At which strain along [001] under uniaxial stress does the uniaxial stress of GaInP2 (P-4m2) reach -0.6 GPa, within 0.1 GPa? This is answered here by calculations with GFN1-xTB in tblite. For reference, the available settings are -1, -0.5, +0.5 and +1 %, and no others.

Starting at +1 %, the calculation gives 0.6 GPa. A value that is too high calls for a change of setting, and more stretching needs more tensile stress. The next choice is -0.5 %, with a result of -0.3 GPa. A linear estimate based on the two most recent runs points to about -1.00 %. Running at the nearest setting, -1 %, gives -0.6 GPa. The value is now close enough to -0.6 GPa, and the search ends after three runs.